For NiB (Cmcm), the strain along [001] under uniaxial stress is to be found at which the uniaxial stress comes to -4.64 GPa ± 0.40 GPa. Each setting is calculated with PET-MAD-S 1.6 in UPET. The possible settings for a run are limited to -1.5, -0.75, +0.75 and +1.5 %, so the answer has to be found among these values.

The first run, at +0.75 %, gives 2.06 GPa. The present result is too high, and more stretching needs more tensile stress. This points to -0.75 % as the next setting. There the value comes out at -2.34 GPa. Assuming a straight-line dependence through the last two runs, the target would be met at about -1.53 %. At -1.5 %, the nearest available setting, the result is -4.50 GPa. This value satisfies the tolerance, so the protocol stops at this point.